### Tuning the volume per atom of MgZnCdO3 (Cm) by biaxial strain in the (001) plane

The question was at which biaxial strain in the (001) plane the volume per atom of MgZnCdO3 (Cm) reached 13.330 Å³, within 0.008 Å³. I answered it with calculations using r2SCAN in VASP. Runs were possible at 0, +0.5, +1 and +1.5 % and at no other settings.

I started at +1 %, which gave 13.376 Å³. With the result too high, I used the fact that stretching a crystal usually gives it more volume to pick the side of the next step. 0 % gave 13.272 Å³.

From a linear estimate based on the last two runs, the target lay at about +0.56 %. I used +0.5 %, the nearest setting available, and got 13.325 Å³. The result was within the tolerance, which ended the search after three runs.